Target: a net spin moment per atom of 0.000 μB for Sr2RhO4 (I4/mmm), to within 0.006 μB. Variable: pressure. Calculations: PBE, SIESTA 5.4.2. Structures: relaxed with PBEsol prior to the calculations reported here. Calculations are available only at 0, 5, 10 and 15 GPa.

An initial calculation at 10 GPa gives 0.075 μB. The result lies above the target. To find out which way the value moves, a run at 0 GPa is made, giving 0.124 μB. The value moved away from the target. A run at 15 GPa, on the opposite side, gives 0.000 μB. This is within the tolerance of the target, and the search ends.